Using PBEsol+DMFT in w2dynamics, we calculate the quasiparticle mass enhancement of one candidate after another from 10 crystals of space group P4/mmm until one comes within 0.1 of 1.4. The crystal structures had been relaxed beforehand with another method, PBEsol. The DMFT results are for the paramagnetic state at 600 K. Previous calculations provide the maximum lasting d-shell moment of each candidate, and the table below gathers them together.

```
candidate  max. lasting moment of a d shell (μB)
Mn6AlGa                                    1.579
Sc2InCo                                    0.448
CoNiPt4                                    1.305
V2AlFe3                                    0.697
HfAlPd2                                    0.016
Sc2CoPb                                    0.339
MnSi2                                      0.226
Sc2AlCo                                    0.444
Al5Co4Pt                                   0.150
Sc2GaCo                                    0.452
```

Since earlier results for crystals of space group P4/mmm show the quasiparticle mass enhancement mostly to be larger when the maximum lasting d-shell moment is larger, the candidates are chosen with this in mind.

First, CoNiPt4 is calculated, giving 2.1. As the result lies above the target, the next choice is V2AlFe3, with a smaller maximum lasting d-shell moment of 0.697 μB. It gives 1.7. Assuming a straight line through the last two results gives an estimated maximum lasting d-shell moment of 0.241 μB. Of the candidates still open, MnSi2, with 0.226 μB, is closest. It gives 1.2. The last two results, taken on a straight line, point to a maximum lasting d-shell moment of about 0.414 μB. We therefore take Sc2AlCo, whose maximum lasting d-shell moment of 0.444 μB is nearest, and obtain 1.6. From the last two results, a straight line suggests a maximum lasting d-shell moment of about 0.335 μB. The remaining candidate closest to this is Sc2CoPb (0.339 μB), giving 1.3. The result fits the target, so this is the crystal in question. In all, five runs were made.